**Matching a wanted formation energy within crystals of space group C2/c that contain oxygen**

Among 8 crystals of space group C2/c that contain oxygen, one with a formation energy of −2.0775 eV/atom (tolerance 0.0300 eV/atom) is sought. Each candidate is calculated separately, PBEsol in Quantum ESPRESSO. The mean atomic mass is already known for every candidate:

```
candidate	mean atomic mass (u)
BaCuAgO2	68.1
NaCdBO3	32.4
Ba2CdO3	72.5
Ba2ZnO3	64.7
LiNbO3	29.6
Ba2HgO3	87.2
ScCuSi2O6	26.1
LaYSi2O7	36.0
```

For crystals of space group C2/c that contain oxygen, earlier results link mean atomic mass and formation energy: where the mean atomic mass is higher, the formation energy is mostly higher as well. This sets the order of the search. The first candidate is Ba2HgO3. Its formation energy comes out as −1.8858 eV/atom. To bring the value down, Ba2CdO3 is chosen for its lower mean atomic mass (72.5 u). Result: −2.0955 eV/atom. That is within the tolerance around the target of −2.0775 eV/atom, so this crystal is the answer. The search took two runs.